We ask at which thickness of a film with (11-20) faces the ionisation energy of LiAlS2 (R3m) reaches 6.442 eV within 0.020 eV, and answer this with PBE calculations in GPAW. We compute this quantity only at 3.8, 5.7, 7.6 and 9.5 Å.

A first calculation at 7.6 Å gives 6.103 eV. A second run at 9.5 Å gives 5.944 eV. It is needed because the first value is too low and one run does not show which way to move. Going to the other side, to 5.7 Å, gives 6.112 eV, as the previous step moved the wrong way. Since the step points in the right direction but is too small, the next run is at 3.8 Å. It yields 6.443 eV. The result meets the tolerance, and no further runs are needed.